The aim is a Fermi velocity of 4.05 ×10⁵ m/s (tolerance 0.01 ×10⁵ m/s) for CaZrSi2 (Amm2), to be reached by adjusting the biaxial strain in the (001) plane. All runs are carried out with VASP at the PBEsol level. Only the settings -1, 0, +1 and +2 % can be used for runs.

The search is begun at 0 %, where 4.11 ×10⁵ m/s is found. As the result is too high and a single run does not indicate the direction, a second calculation is performed at +2 %, yielding 3.98 ×10⁵ m/s. From a straight line through the two latest points, the target is expected at about +0.9 %. A run at +1 %, the nearest possible setting, gives 4.05 ×10⁵ m/s. The result agrees with the target, 4.05 ×10⁵ m/s, to within the tolerance. The search is therefore stopped.